## A worked search: matching a target formation energy among crystals of space group C222

Using r2SCAN in VASP, we calculate the formation energy of one candidate at a time, looking among 11 crystals of space group C222 for one that gives -0.6286 eV/atom within 0.1000 eV/atom. We already have the mean atomic mass for all the candidates, as listed here.

```
candidate      mean atomic mass (u)
ZrHfTi2Se8                    83.10
ZrHf2SiO8                     50.36
HfTi2VSi8                     45.82
In5Pb3                       149.46
ZrTi2TaSi4Ge4                 64.23
HfSi2GeO8                     36.27
Ga8AgAu                       86.26
Sc4GeSnTe8                    99.43
Ti2NbVGe8                     68.39
AuSn2Bi2                     170.47
ZrHf3O8                       62.89
```

Earlier results tell us something helpful about crystals of space group C222: those with a higher mean atomic mass mostly have a higher formation energy. We let this guide the search.

1. Starting with ZrHfTi2Se8, we get a formation energy of -1.2377 eV/atom.
2. The result is below the target. Following the rule of thumb, we move to a higher mean atomic mass and choose Sc4GeSnTe8 (99.43 u), which gives -0.9708 eV/atom.
3. We are below the target, so we go to In5Pb3, whose mean atomic mass of 149.46 u is higher. This gives 0.0128 eV/atom.

The search is now finished, and it has not found the crystal we were after. From the rule behind the search and the values computed so far, the mean atomic mass should fall between 99.43 u and 149.46 u. Checking the remaining candidates shows that none of them is in this range. The nearest result came from Sc4GeSnTe8, at -0.9708 eV/atom.